Which pressure yields a lattice parameter a of 2.695 Å (within 0.001 Å) for Ru (hcp)? We answer with r2SCAN calculations in VASP. Only 0, 3, 6 and 9 GPa are available as settings for the runs.

The first run, at 0 GPa, gives 2.703 Å. We know that pressure usually shortens the lattice parameters. With the current value too high, this points to 3 GPa, which yields 2.695 Å. The run at 3 GPa gives 2.695 Å and meets the target.